Selection of a crystal from crystals of three elements for a set density

The question addressed was which of 12 crystals of three elements would have a density of 3.63 g/cm³ with a tolerance of 0.20 g/cm³. Calculations with PET-OMat-S in UPET 0.3.1 were performed on one candidate at a time. The candidates are listed below together with their mean atomic mass, which was known in advance.

```
candidate         mean atomic mass (u)
Mg3BeO4 (I-42m)                  18.24
YAgPb (P-62m)                   134.66
CrMoC2 (P4/mmm)                  42.99
Na3SbO4 (P-43n)                  31.84
Al3Sb2P (P3m1)                   59.24
CoNiPd2 (P-6m2)                  82.62
GaIn4Sb5 (R3m)                  113.78
SrAlSn (P-6m2)                   77.77
SiSn3S8 (C2)                     53.39
Sc5Ga2N7 (R-3m)                  33.02
Al4CuIr (P4/mmm)                 60.62
B4PN3 (Pm)                       14.53
```

Earlier results for crystals of three elements showed that those with a higher mean atomic mass mostly had a higher density, and this guided the choice of candidates.

The search began with GaIn4Sb5, which gave a density of 5.35 g/cm³. The value lay above the target, so the search moved to a lower mean atomic mass. For SrAlSn, with 77.77 u, the calculation gave 4.32 g/cm³. By a linear estimate from the two latest results, the target corresponds to a mean atomic mass of about 53.65 u. The closest remaining candidate, SiSn3S8 at 53.39 u, yielded 3.16 g/cm³. A straight line through the last two results put the target at a mean atomic mass of about 63.27 u. Of the candidates left, Al4CuIr came nearest, at 60.62 u, and it gave 5.93 g/cm³. A linear estimate based on the last two results gave a mean atomic mass of about 54.62 u. The candidate Al3Sb2P, with 59.24 u, was closest and resulted in 3.66 g/cm³. The crystal was therefore the one sought, and the search concluded.